# Finding the pressure that gives VCu3O4 (I-42m) a chosen lattice parameter a

We look for the pressure at which the lattice parameter a of VCu3O4 (I-42m) reaches 4.577 Å within 0.003 Å, and answer this with PET-OMat-S calculations in UPET. Only the settings 0, 2, 4 and 6 GPa are open to calculation.

The search begins at 6 GPa, where the result is 4.562 Å. The current result is too low. It is known that pressure usually shortens the lattice parameters. The search accordingly steps to 4 GPa, where the value becomes 4.568 Å. This moves toward the target without reaching it, so the next run lies further on, at 2 GPa. It gives 4.582 Å. The target of 4.577 Å lies between the results for 2 GPa and 4 GPa, two neighbouring settings, but neither result falls within the tolerance. The closer of the two is 2 GPa, with 4.582 Å. A straight line between both results reaches the target at about 2.7 GPa.

The following table gathers all runs from this section in the order of their execution.

| pressure (GPa) | a (Å) |
|---|---|
| 6 | 4.562 |
| 4 | 4.568 |
| 2 | 4.582 |